The task is to find the biaxial strain in the (001) plane that brings the minimum direct gap of TiSnPb2O6 (Fm-3m) to 4.205 eV within 0.020 eV. To this end, calculations were performed with GLLB-SC in GPAW. Prior to these calculations, the crystal structures had been relaxed with r2SCAN. Calculations can be carried out only at the following settings: 0, +0.75, +1.5 and +2.25 %.

The initial run was made at 0 % and produced 4.498 eV.

The first run used the setting at one end of the range, and its value came out too high. That leaves only the settings on one side, so +1.5 % is tried next. It gives 4.203 eV.

The result is within the tolerance, so no further runs are required.